### Screening crystals that contain tantalum for a given formation energy

Among 9 crystals that contain tantalum, one with a formation energy of -0.574 eV/atom, within 0.100 eV/atom, is sought. Calculations use r2SCAN in VASP, for one candidate at a time.

For all candidates, the mean atomic mass is known in advance. It is given below.

| candidate | mean atomic mass (u) |
|---|---|
| LuTa2AlO8 (P2) | 57.65 |
| Li2TaNbO6 (Fm-3m) | 38.37 |
| Ta5MoN6 (Pmm2) | 90.40 |
| TaPt2Mo (Pmm2) | 166.77 |
| Ta2Nb2AsP3 (Cm) | 89.44 |
| Zr2TiTaN2 (Amm2) | 73.21 |
| LuYTa2O8 (C2) | 62.81 |
| Ta3V2N5 (Amm2) | 71.48 |
| TaNb2C3 (P2/m) | 67.13 |

Earlier results for crystals that contain tantalum show that those with a higher mean atomic mass mostly have a higher formation energy. This guides the choice of candidate.

Ta2Nb2AsP3 is calculated first. It gives -0.967 eV/atom.

Too low. The next candidate should have a higher mean atomic mass. Ta5MoN6, at 90.40 u, gives -1.198 eV/atom.

The calculation for Ta5MoN6 moved away from the target. So the rule based on the mean atomic mass does not always hold. The search proceeds. Since the result is too low, TaPt2Mo comes next. Its mean atomic mass of 166.77 u is higher. The calculation gives -0.530 eV/atom.

This crystal meets the target of -0.574 eV/atom. No more candidates need testing.